Among 12 crystals that contain zinc, the aim is a band gap of 4.371 eV (tolerance 0.100 eV). Candidates are calculated one by one using r2SCANh in VASP 6.6.1. All structures had been relaxed with PBEsol prior to these calculations.

The mean atomic mass of each candidate is already known and listed below.

```
candidate       structure  mean atomic mass (u)
MgZnSbI              P3m1                 84.59
Zn3Te2Se             C222                 88.39
ZnHgSe2              P3m1                105.98
Mg5ZnO6              Cmmm                 23.57
Zn2SeS              P-4m2                 60.45
Zn2Al3InO8           R-3m                 32.47
ZnSe          zinc blende                 72.18
Li4Zn3CdAs4         P-43m                 53.00
Zn2TeSe             P-4m2                 84.33
Zn2Pb2TeSe2S         P3m1                107.85
ZnCd2Se3             P3m1                 87.85
ZnGeAs2             I-42d                 71.96
```

The choice of the next candidate follows a trend seen in earlier results for crystals that contain zinc: a higher mean atomic mass mostly accompanies a smaller band gap.

For Li4Zn3CdAs4, the first candidate, the band gap comes out as 1.561 eV. To raise the result, the search moves to a lower mean atomic mass with Mg5ZnO6 (23.57 u), which gives 4.483 eV. A straight line through the last two results puts the target at a mean atomic mass of about 24.70 u. Of the remaining candidates, Zn2Al3InO8 comes nearest (32.47 u) and gives 4.344 eV. After three runs, this crystal is identified as the one sought.